Among 9 crystals of space group P3m1, one is sought whose net spin moment per atom equals 0.966 μB to within 0.060 μB. Candidates are calculated in turn with PBE, using FLEUR.

Previous calculations have established the density of states near the Fermi level of all candidates. The values are collected in the table that follows.

```
candidate,DOS within 0.2 eV of the Fermi level (states/eV per atom)
MnCoPd,1.3
TaCrCo,0.9
CoSnN2,0.4
NiCu2Pt,1.0
MnCoNi,1.7
NiAg2Pt,1.0
YScTi2O6,0.4
MnCoPt,1.2
CoRh,1.4
```

The selection is guided by a trend found earlier for crystals of space group P3m1: those with a higher density of states near the Fermi level tend to have a larger net spin moment per atom. The first calculation concerns YScTi2O6, and the result is 0.200 μB. This is too low, so a crystal with a higher density of states near the Fermi level is taken next: TaCrCo, whose density of states near the Fermi level is 0.9 states/eV per atom. It gives 1.012 μB. This crystal is the one sought, and the search concludes after two runs.